A crystal with a target maximum zone-centre phonon frequency without LO shift from a set of crystals of three elements

Among 15 crystals of three elements, we search for one with a maximum zone-centre phonon frequency without LO shift of 268.7 cm⁻¹, within 20.0 cm⁻¹. Candidates are calculated one at a time with SevenNet-0 in SevenNet 0.13.0. Earlier calculations provide the bulk moduli below for the candidates.

| candidate | bulk modulus (GPa) |
|---|---|
| Pd4Si3Ge (P2_1/m) | 129.4 |
| GaCo3Cu4 (P3m1) | 140.5 |
| Sc2GaN3 (P-3m1) | 205.2 |
| TiWN (P3m1) | 283.6 |
| Mn2FeCo9 (P4/mmm) | 132.6 |
| Sc3InO6 (Pm) | 151.0 |
| Si3Ge2Sn (P3m1) | 61.8 |
| Zr2NbO6 (P-3m1) | 213.1 |
| TiRuO4 (P-42_1m) | 223.4 |
| La3ScIn4 (I4mm) | 47.5 |
| Mg6ZnSn (P4/mmm) | 40.4 |
| Fe2Ni5Ir (I4/mmm) | 166.1 |
| InNiAu2 (I-4m2) | 114.0 |
| Sr2ClF3 (R3m) | 42.2 |
| Mg6GaSn (P4/mmm) | 39.7 |

In crystals of three elements, earlier results link a higher bulk modulus mostly to a higher maximum zone-centre phonon frequency without LO shift. This trend guides which candidate comes next.

The first candidate is La3ScIn4, with a maximum zone-centre phonon frequency without LO shift of 111.1 cm⁻¹.

This is too low, so a crystal with a higher bulk modulus is next: InNiAu2, at 114.0 GPa. It gives 136.3 cm⁻¹.

Since the value falls short of the target, Fe2Ni5Ir follows, with a higher bulk modulus (166.1 GPa) and a result of 265.1 cm⁻¹.

This lies within tolerance, so this crystal is the one sought.